**Adjusting share of Ba replaced by Li to reach a set lattice parameter a for Ba (bcc)**

This section looks for the share of Ba replaced by Li at which the lattice parameter a of Ba (bcc) is 3.97 Å, within 0.07 Å. All runs use PET-OMAD-S in UPET. Calculations can be carried out only at the following settings: 0, 25, 50, 75 and 100 %.

Starting at 25 %, the result is 4.57 Å. The result lies above the target, but one run cannot tell which way to move. At 0 %, the second run gives 4.88 Å. Using a straight line through the last two runs, the estimate is about 73 %. The nearest setting, 75 %, yields 3.99 Å. This meets the target of 3.97 Å within the tolerance, and no further runs are needed after three runs.